This section searches 15 crystals that contain oxygen for a band gap of 1.1 eV, with a tolerance of 0.1 eV. Each candidate is calculated in turn with PBEsol+SOC using GPAW. All calculations start from structures relaxed beforehand with r2SCAN.

The mean atomic mass of each candidate is already known and is listed below.

| candidate | structure | mean atomic mass (u) |
|---|---|---|
| K3IO | Pm-3m | 52 |
| RuO2 | rutile | 44 |
| K3AuO | Pm-3m | 66 |
| KAs4ClO6 | P6/mmm | 39 |
| GaCuO2 | P6_3/mmc | 41 |
| CdO | rock salt | 64 |
| LaFeAsO | P4/nmm | 71 |
| KAs4BrO6 | P6/mmm | 43 |
| NaNbO3 | cubic perovskite | 33 |
| AgNbO3 | cubic perovskite | 50 |
| LiGaO2 | P6_3/mmc | 27 |
| BaTiO3 | Amm2 | 47 |
| GaAuO2 | P6_3/mmc | 75 |
| SrCuO2 | P4/mmm | 46 |
| LiNbO3 | cubic perovskite | 30 |

Within crystals that contain oxygen, earlier results link a higher mean atomic mass to a smaller value of band gap in most cases. The candidates are chosen accordingly.

The first candidate is K3AuO, with a band gap of 0.4 eV. This result is too low, so the next candidate has a lower mean atomic mass: K3IO, with 52 u. It gives 1.1 eV. This crystal fulfils the condition, which concludes the search.